## Finding the biaxial strain in the (0001) plane at which HfTi4C2N3 (R3m) reaches a target volume per atom

For HfTi4C2N3 (R3m), we look for the biaxial strain in the (0001) plane that gives a volume per atom of 9.70 Å³ within 0.01 Å³. Each run is a calculation with GFN1-xTB in tblite 0.8.0. Only the settings -1, -0.5, 0, +0.5 and +1 % can be used in the calculations.

We begin at 0 % and obtain 9.77 Å³. The value obtained so far is too high. Since stretching a crystal usually gives it more volume, the next run uses -1 %, which gives 9.64 Å³.

A straight line through the last two runs reaches the target at about -0.54 %. The nearest available setting is -0.5 %, which gives 9.70 Å³. With 9.70 Å³ at -0.5 %, the target is met.